## Selecting a crystal by its mean nearest-neighbour distance from among crystals of three elements

Which of 9 crystals of three elements has a mean nearest-neighbour distance of 2.5510 Å, within 0.0300 Å? The mean nearest-neighbour distance is calculated for one candidate at a time, with rSCAN in GPAW 26.7.0.

The table below lists the candidates together with their mean atomic mass, which is already known.

```
candidate                 mean atomic mass (u)
In2AsP (R3m)                             83.88
TiPtSi (half-Heusler)                    90.34
KMgF3 (cubic perovskite)                 24.08
Zn2PI (P3m1)                             72.16
InAlN2 (P3m1)                            42.45
Be2TeS (P-4m2)                           44.42
Ga4P3N (Cm)                              48.23
HfGeO4 (Cmmm)                            52.52
NaSbSe2 (R-3m)                           75.67
```

Earlier results for crystals of three elements show that those with a higher mean atomic mass mostly have a larger mean nearest-neighbour distance. This guides the choice of the next candidate.

The search opens with HfGeO4. Its mean nearest-neighbour distance is 1.9310 Å.

The value is below the target, which points to a higher mean atomic mass. Accordingly, TiPtSi (mean atomic mass 90.34 u) is calculated and gives 2.5419 Å.

This crystal is therefore the one that was sought, and the search ends here.